This section determines the biaxial strain in the (001) plane at which FeNi2Pt (Pmmm) attains a density of states near the Fermi level of 1.025 states/eV per atom, with a tolerance of 0.006 states/eV per atom. All runs use PBEsol in FLEUR. Calculations can be run only at the settings -0.8, 0, +0.8 and +1.6 %.

A first calculation at +0.8 % gives 1.102 states/eV per atom. The result lies above the target. A single run cannot reveal the trend, so the next run is at +1.6 %. The value there is 1.140 states/eV per atom. A straight line through the last two runs reaches the target at about −0.82 %. The nearest available setting is −0.8 %, and it gives 1.024 states/eV per atom. With this result the target is met within the tolerance. In total the search took three runs.

The runs discussed so far are summarised in the table below, in the sequence in which they were performed.

| strain (%) | DOS within 0.2 eV of the Fermi level (states/eV per atom) |
|---|---|
| 0.8 | 1.102 |
| 1.6 | 1.140 |
| −0.8 | 1.024 |